### Finding a target effective hole mass among crystals that contain aluminium

This search goes through 12 crystals that contain aluminium until one reaches an effective hole mass of 0.43 mₑ within 0.04 mₑ. Calculations use HSE06 in VASP 6.6.1, one candidate at a time. Earlier calculations give the following values of minimum direct gap for the candidates.

```json
[
  {"candidate": "AlGa3Ag4Se8 (C2)", "minimum direct gap (eV)": 1.6},
  {"candidate": "Al4Sb2AsP (Cm)", "minimum direct gap (eV)": 1.7},
  {"candidate": "Mg2AlCuS4 (I-42m)", "minimum direct gap (eV)": 3.5},
  {"candidate": "GaAlP2 (P3m1)", "minimum direct gap (eV)": 2.4},
  {"candidate": "Al3As2P (I-4m2)", "minimum direct gap (eV)": 2.5},
  {"candidate": "Al3CuAs2S2 (P-4m2)", "minimum direct gap (eV)": 2.3},
  {"candidate": "Y2ScAlO6 (C2/m)", "minimum direct gap (eV)": 5.9},
  {"candidate": "AlInO3 (R3c)", "minimum direct gap (eV)": 4.2},
  {"candidate": "MgAlNO (Pmc2_1)", "minimum direct gap (eV)": 4.7},
  {"candidate": "Na2AlGaS4 (I-4)", "minimum direct gap (eV)": 4.3},
  {"candidate": "AlAgS2 (P3m1)", "minimum direct gap (eV)": 3.0},
  {"candidate": "Al2O3 (R-3c)", "minimum direct gap (eV)": 8.2}
]
```

Among crystals that contain aluminium, a larger minimum direct gap has mostly gone with a larger effective hole mass in earlier results. The search uses this to pick candidates.

The first candidate is Mg2AlCuS4, with an effective hole mass of 1.40 mₑ.

The result is above the target. We move to a smaller minimum direct gap and try AlGa3Ag4Se8 (1.6 eV), which gives 0.35 mₑ.

A straight line through the last two results puts the target at a minimum direct gap of about 1.7 eV. Of the remaining candidates, Al4Sb2AsP comes nearest (1.7 eV) and gives 0.25 mₑ.

Contrary to the rule of thumb, Al4Sb2AsP moved the result away from the target. The minimum direct gap alone does not decide. Since the value is too low, we choose Al3CuAs2S2, whose minimum direct gap is larger at 2.3 eV. The result is 0.44 mₑ.

It is the crystal that was looked for, found after four runs.